We want the biaxial strain in the (001) plane at which the band gap of Na2TaNbO6 (P4/mmm) reaches 1.71 eV, within 0.01 eV. PBE calculations in VASP 6.6.1 answer this. We restrict the search to the settings we can compute, which are -3, -2, -1 and 0 %.

Run one uses 0 % and yields 1.67 eV. With the first run placed at the extreme end of the range and its result too low, the search could only move in one direction. -1 % was therefore tried next, giving 1.70 eV. We are within the tolerance now, and the search stops after two runs.